Finding the biaxial strain in the (0001) plane that gives Hf2SeS3 (P3m1) its wanted band gap

This search asks at which biaxial strain in the (0001) plane Hf2SeS3 (P3m1) reaches a band gap of 0.26 eV, within 0.04 eV. GPAW with PBE+D3(BJ) supplies the values. The available runs use -3, -1.5, 0, +1.5 and +3 %, and nothing lies in between.

The first run, at +3 %, gives 0.85 eV.

The search starts at the end of the available range, but the value there is too high. As a result, every remaining candidate lies on one side, and +1.5 % comes next. It yields 0.71 eV.

From a straight line through the last two points, the target lies at about -3.3 %. The nearest setting, -3 %, gives 0.00 eV.

Drawing a straight line through the last two results, we expect the target at about -1.4 %. The closest setting we can use is -1.5 %, which yields 0.24 eV.

The search ends here, since the result matches 0.26 eV within the tolerance.